I wanted to find the biaxial strain in the (001) plane at which Pb2SeS (P4/nmm) has a band gap of 0.78 eV (tolerance 0.01 eV), so I ran VASP 6.6.1 with HSE06 at several settings. The crystal structures I started from were relaxed with r2SCAN. The settings available to me are -1.5, -0.75, 0, +0.75 and +1.5 %, and nothing in between.

I started at 0 % and got 0.84 eV. Since the value was too high and one run says nothing about the direction, I checked -1.5 % too and found 0.71 eV. A linear estimate from the two latest runs gives about -0.69 %. The nearest available setting is -0.75 %, and there the result was 0.78 eV. This meets the target of 0.78 eV within the tolerance, and I ended the search after three runs.